Young's modulus among crystals that contain zirconium

The question addressed here is which of 13 crystals that contain zirconium has a Young's modulus of 250.0 GPa, within 10.0 GPa. The Young's modulus is calculated for one candidate at a time with PET-OMat-S in UPET 0.3.1. For each candidate the mean nearest-neighbour distance is known from prior calculations, as set out below.

```
candidate  structure  mean nearest-neighbour distance (Å)
ZrInAuPd        P4mm                                 2.90
ZrTaCN        P4/mmm                                 2.26
ZrVNi4          C2/m                                 2.49
ZrHfNbN3       P-3m1                                 2.25
Zr2VW3Si3       Amm2                                 2.58
ZrHf2WN4        P2/m                                 2.23
ZrRuC          P-62m                                 2.39
ZrCrMo4N6       P3m1                                 2.15
ZrFePd          Imma                                 2.69
Zr3Hf5Si8         C2                                 2.58
Zr2Hf3N5      I4/mmm                                 2.25
ZrVCo4Si4       C2/m                                 2.33
Zr4Si3Ge        P2/m                                 2.73
```

Among crystals that contain zirconium, previous calculations indicate that a larger mean nearest-neighbour distance generally accompanies a lower Young's modulus. The search is directed accordingly. For ZrCrMo4N6, the first candidate, the Young's modulus is found to be 439.8 GPa. Because this value is above the target, the next calculation concerns Zr2VW3Si3, whose mean nearest-neighbour distance is larger, at 2.58 Å. It returns 250.6 GPa. With this value the search is complete, as this crystal meets the requirement.